Screening crystals of three elements by effective electron mass

We ask which of 10 crystals of three elements has an effective electron mass of 0.616 mₑ, within 0.020 mₑ. We compute the effective electron mass for one candidate at a time with PBEsol+U in VASP. The crystal structures were relaxed beforehand with PBEsol.

The following table lists the band gap of every candidate from earlier calculations.

| candidate | structure | band gap (eV) |
|---|---|---|
| MgTiO3 | Imma | 2.53 |
| LiCuS | P4_2/mmc | 1.08 |
| Sc3NO3 | R-3m | 1.83 |
| Zn5Te4Se | I-4 | 1.40 |
| SrTiO3 | cubic perovskite | 2.38 |
| Mg3FeF8 | Cmmm | 3.60 |
| Al3NO3 | R-3m | 4.09 |
| MgAl2Se4 | spinel | 1.69 |
| SrZrO3 | cubic perovskite | 3.29 |
| Cu4IBr3 | P-43m | 1.47 |

Previous results on crystals of three elements indicate that the effective electron mass is mostly larger where the band gap is larger. The search relies on this trend.

1. The first candidate is MgAl2Se4. Its effective electron mass comes out as 0.355 mₑ.
2. This falls short of the target. The next candidate has a larger band gap. We choose MgTiO3, with 2.53 eV, which yields 0.937 mₑ.
3. The last two results define a straight line. It meets the target at a band gap of roughly 2.07 eV. We take Sc3NO3 (1.83 eV), the nearest candidate left, and obtain 0.616 mₑ.

It matches 0.616 mₑ within the tolerance. The search ends after three runs.